From 12 films that contain tin, a crystal with a work function of 3.981 eV, within 0.030 eV, was sought. Each candidate was calculated individually with PBE in Quantum ESPRESSO.

Values of the mean nearest-neighbour distance from earlier calculations are given for all candidates in the table that follows.

| candidate | crystal structure | film | mean nearest-neighbour distance (Å) |
|---|---|---|---|
| Sn2Pb3(0001) | – | 15 Å, Sn at the surface | 3.39 |
| PdPtSn8(100) | C222 | 9.8 Å | 2.73 |
| In4Sn(010) | C2/m | 5.3 Å | 3.10 |
| Cu3Sn(0001) | P6_3/mmc | 4.3 Å | 2.63 |
| CuSnP2(110) | I-42d | 3.9 Å | 2.29 |
| Ge3SnPb2(100) | I-4m2 | 6.7 Å | 2.77 |
| Al3Sn2(111) | – | 12 Å, Sn at the surface | 2.86 |
| Ni3Au2Sn2(001) | C2/m | 10.0 Å | 2.56 |
| AuSn4(001) | Ccce | 6.6 Å | 2.74 |
| YAuSn(10-10) | P6_3mc | 16.3 Å | 2.88 |
| PdSn2Pb2(100) | P2/c | 6.0 Å | 2.84 |
| La2Au2SnAs(11-20) | P-6m2 | 4.7 Å | 2.89 |

The choice was guided by earlier results for films that contain tin, in which a larger mean nearest-neighbour distance mostly went with a smaller work function. A first calculation for PdPtSn8(100) yielded a work function of 4.245 eV. Since the value exceeded the target, the next candidate had a larger mean nearest-neighbour distance. This was YAuSn(10-10) (2.88 Å), which gave 4.494 eV. The rule of thumb failed for YAuSn(10-10), whose result lay further from the target. The mean nearest-neighbour distance alone was therefore not decisive, and the search went on. As the last result was too high, the search moved to a larger mean nearest-neighbour distance and took In4Sn(010) (3.10 Å), giving 3.978 eV. With this result, the crystal that was looked for had been found.